### Searching crystals of the Cu3Au type for a target Debye temperature

We seek, among 11 crystals of the Cu3Au type, a crystal whose Debye temperature equals 343.2 K to within 10.0 K, calculating the Debye temperature of each candidate in turn with UPET 0.3.1 using PET-OMat-S.

For each of the candidates, the volume per atom has already been calculated in earlier work, and these values are collected in the table below.

```
candidate,volume per atom (Å³)
MnNi3,11.2
ZrRu3,15.5
Co3Ge,11.4
ZnAu3,17.2
Cu3Au,13.4
PdIr3,14.7
NiPt3,14.5
YSn3,26.4
Ni3Pt,12.1
Ni3Au,12.6
YAu3,20.7
```

Among crystals of the Cu3Au type, earlier results indicate that a larger volume per atom mostly goes together with a lower Debye temperature, which served as a guide in selecting the next candidate. Calculated first, ZnAu3 has a Debye temperature of 136.5 K. Because the last value is too low, MnNi3 is chosen next for its smaller volume per atom of 11.2 Å³, yielding 482.4 K. Drawing a straight line through the two most recent results places the target at a volume per atom of roughly 13.6 Å³, which leads to Cu3Au (13.4 Å³) and a result of 262.7 K. On a linear estimate from the two latest results, the target corresponds to a volume per atom of roughly 12.6 Å³, so Ni3Au (12.6 Å³), the closest of those left, is calculated next and yields 337.6 K. This value matches the target of 343.2 K within the tolerance, so this crystal is the one sought.